Using PBE in VASP 6.6.1, the effective electron mass is calculated for candidates from a set of 17 crystals that contain cadmium, one after another, until one reaches 0.048 mₑ within 0.010 mₑ. Structural relaxation was done separately, with PBEsol, before the properties were calculated. Earlier calculations give the band gap of each candidate, as listed in the following table.

| candidate | structure | band gap (eV) |
|---|---|---|
| Zn2CdHgTe4 | Cm | 0.50 |
| HfCd2SnO6 | P4/m | 1.09 |
| Cs2CdPbBr6 | Fm-3m | 1.76 |
| Li4Cd2GeSnS8 | Pm | 2.20 |
| CdHClO | P6_3mc | 2.59 |
| CdF2 | P3_121 | 2.25 |
| Zn3Cd3SeS5 | Cm | 1.37 |
| MgZnCdTe3 | P6_3mc | 1.05 |
| ZnCdSi2O6 | R3 | 3.08 |
| Zn3Cd3TeSe3S2 | Cm | 0.90 |
| CdPO3 | R3 | 1.36 |
| MgZnCdO3 | P3m1 | 0.57 |
| Li2CdGeS4 | Pmn2_1 | 2.42 |
| ZnCdSiO4 | Imma | 1.70 |
| ZnCdHgTe3 | Imm2 | 0.32 |
| Li2CdSiSe4 | I-4 | 2.48 |
| Mg2ZnCdO4 | P3m1 | 1.02 |

Among crystals that contain cadmium, a larger band gap has mostly gone with a larger effective electron mass in earlier results, and the search makes use of this.

1. The search begins with HfCd2SnO6, and the calculation gives 0.222 mₑ.
2. The result lies above the target, so the search turns to MgZnCdO3, whose band gap of 0.57 eV is smaller. Its calculated value is 0.156 mₑ.
3. Because the last result is too high, the search moves to a crystal with a smaller band gap, namely ZnCdHgTe3 (0.32 eV). The result is 0.032 mₑ.
4. Drawing a straight line through the two most recent results points to a band gap near 0.35 eV. Among the crystals left, Zn2CdHgTe4, at 0.50 eV, is nearest, and its result is 0.046 mₑ.

This crystal meets the target of 0.048 mₑ within the tolerance, and the search ends after four runs.